A wanted Young's modulus among crystals of space group P1 that contain antimony

For 9 crystals of space group P1 that contain antimony, a Young's modulus of 42 GPa is sought, within 3 GPa. One candidate at a time is calculated, using SevenNet-l3i5 in SevenNet.

The formation energy of each candidate is known from earlier calculations. The values are listed below.

```
candidate,formation energy (eV/atom)
Ge2BiSbTe5,-0.11
AlGa2In2Sb5,-0.14
TaSbO5,-2.03
Al2GaInSbN3,-0.29
Al2GaInSbP3,-0.36
Ni4SbAsP2S4,-0.34
Ga2In2SbN3,0.09
AlGa3In2Sb3As3,-0.22
Ga4Sb2AsP,-0.23
```

Among crystals of space group P1 that contain antimony, a higher formation energy has mostly been found together with a lower Young's modulus. The choice of candidates is guided by this.

1. The search begins with AlGa3In2Sb3As3. It gives 55 GPa.
2. Too high a value is found. Next comes Ge2BiSbTe5, whose formation energy is higher, at -0.11 eV/atom. The result is 30 GPa.
3. This is too low. So a crystal with a lower formation energy is taken next: AlGa2In2Sb5, with -0.14 eV/atom. It gives 41 GPa.

This is the crystal that was looked for, and the search ends.